## Which crystal fits? A target formation energy among crystals of two elements

We search 9 crystals of two elements for a formation energy of -0.053 eV/atom, within 0.010 eV/atom. Each candidate needs its own calculation. These use r2SCAN+SOC in the unnamed code.

The mean atomic mass is already known for each candidate. The table lists it.

```
candidate,structure,mean atomic mass (u)
PtBi,NiAs type,202.03
PtSn,NiAs type,156.90
Nb8Sn,I4/mmm,95.77
Nb2Mo,I4/mmm,93.92
Hf2Mo,I4/mmm,150.98
PtAs,NiAs type,135.00
V2Mo,I4/mmm,65.94
PtSb,NiAs type,158.42
Ti2Mo,I4/mmm,63.89
```

Earlier data on crystals of two elements help here. In these, the formation energy is mostly lower where the mean atomic mass is higher. This tells us which candidate to try.

The first candidate is PtSb. Its formation energy comes out as -0.385 eV/atom.

The result is below the target. The next candidate should have a lower mean atomic mass. We take V2Mo, whose mean atomic mass is 65.94 u. It gives -0.093 eV/atom.

Too low. We move to a lower mean atomic mass and choose Ti2Mo (63.89 u). The result is -0.047 eV/atom.

The value agrees with -0.053 eV/atom within the tolerance. So this crystal is the one we wanted.